This entry tracks a search over biaxial strain in the (100) plane for BaSrHfTiO6 (Pmmm). The target is a band gap of 2.285 eV within 0.008 eV, and each run uses PBEsol in VASP. Only -2, -1, 0, +1 and +2 % are available as settings for the runs.

A first run is made at 0 % and gives 2.349 eV. The value lies above the target. Since one run cannot tell which direction helps, a second is made at −1 %, with 2.387 eV. From the last two runs, a linear estimate gives roughly +1.7 %. The closest setting that can be run is +2 %, and it yields 2.220 eV. The target should fall at about +0.8 %, going by a straight line through the last two runs. +1 % is the nearest available choice and gives 2.289 eV. Close enough to 2.285 eV. Done after four runs.

Runs so far, in chronological order:

```
strain (%)  band gap (eV)
0                   2.349
−1                  2.387
2                   2.220
1                   2.289
```